This search asks which of 13 crystals that contain scandium reaches a formation energy of -2.3838 eV/atom, with a tolerance of 0.1000 eV/atom. The calculations use LDA in VASP and treat the candidates one by one.

Before we start, it helps to look at what earlier calculations tell us. The following table gives the mean nearest-neighbour distance for each candidate.

| candidate | structure | mean nearest-neighbour distance (Å) |
|---|---|---|
| Sc3AlO6 | R-3 | 1.9706 |
| ScIrAs | P-62m | 2.5668 |
| ScAlN2 | Fd-3m | 2.0949 |
| Sc3CuO | Pm-3m | 2.2953 |
| Sc4CdSnC2 | P-6m2 | 2.4721 |
| ScAlGa2Se6 | R3 | 2.5081 |
| Sc2InN3 | P-3m1 | 2.2313 |
| YScGa10Co2 | Pmmm | 2.5133 |
| Sc2CdS4 | Ama2 | 2.4678 |
| Sc2AlGa2InN6 | C2 | 2.0875 |
| Y6ScGaN8 | C2/m | 2.3195 |
| SrSc2TiO6 | R3 | 2.0199 |
| ScN | rock salt | 2.2173 |

Earlier results for crystals that contain scandium show that those with a larger mean nearest-neighbour distance mostly have a higher formation energy as well, and we can use this to guide our choice. A first calculation for SrSc2TiO6 gives -3.6681 eV/atom. To bring the value up toward the target, we pick a crystal with a larger mean nearest-neighbour distance, namely Sc3CuO with 2.2953 Å. It yields -1.4737 eV/atom. From a linear estimate based on the last two results, the target lies at a mean nearest-neighbour distance of about 2.1811 Å. Among those left, ScN is nearest (2.2173 Å) and gives -2.3247 eV/atom. This crystal therefore meets the target of -2.3838 eV/atom within the tolerance, and the search stops after three runs.